Which of 17 crystals that contain indium has a maximum zone-centre phonon frequency without LO shift of 2375.14 cm⁻¹, within a tolerance of 30.00 cm⁻¹? To answer this, the maximum zone-centre phonon frequency without LO shift is computed for each candidate in turn with PET-MAD-S 1.6 in UPET. The table below lists the volume per atom of every candidate, taken from earlier calculations.

```
candidate,structure,volume per atom (Å³)
La2In3Sn2Pb,Pmmm,27.157
In7As3P4,Cm,26.836
In2BiSbTe4,C2/m,33.167
Ga2In2N3F3,R3,13.617
K2InAs,P6_3/mmc,32.121
InBH4S,F-43m,9.915
KIn9Co2,P6/mmm,23.378
AlIn3SbAs3,P3m1,28.503
InTlAu2S4,P222_1,25.448
InB2P3,R3,16.019
Sc3In2N5,I4/mmm,11.852
Al3GaInAs5,R3m,23.962
YScInN3,P3m1,12.807
ScInAg2F6,Fm-3m,16.003
In2BSb2As,Imm2,26.205
AlGa3In4AsN7,Pm,14.356
Al3GaIn2Sb6,Cm,31.129
```

Prior results for crystals that contain indium suggest that the maximum zone-centre phonon frequency without LO shift is mostly lower where the volume per atom is larger, and the search makes use of this relation.

The first candidate is Al3GaInAs5, and its maximum zone-centre phonon frequency without LO shift comes out at 380.11 cm⁻¹. This result is too low, so a crystal with a smaller volume per atom is taken next: InBH4S, whose volume per atom is 9.915 Å³. It gives 2359.61 cm⁻¹. With 2359.61 cm⁻¹, InBH4S satisfies the target of 2375.14 cm⁻¹, after two runs.